Tuning the density of Al2Ru (I4/mmm) through the biaxial strain in the (001) plane

The aim is to find the biaxial strain in the (001) plane at which the density of Al2Ru (I4/mmm) equals 6.32 g/cm³ to within 0.01 g/cm³. I use PBEsol calculations carried out with GPAW 26.7.0. Calculations were feasible at -1, -0.5, 0, +0.5 and +1 % and at no other setting.

The initial run at 0 % gives a value of 6.25 g/cm³. At this point my result was too low. It is known that stretching a crystal usually lowers its density, so the next setting I chose was -0.5 %, and it yielded 6.28 g/cm³.

A linear estimate from the last two points gives about -1.17 %. I therefore run at -1 %, the nearest available setting, and get 6.32 g/cm³. The result agrees with 6.32 g/cm³ within the tolerance, which concluded the search. In total I made three runs.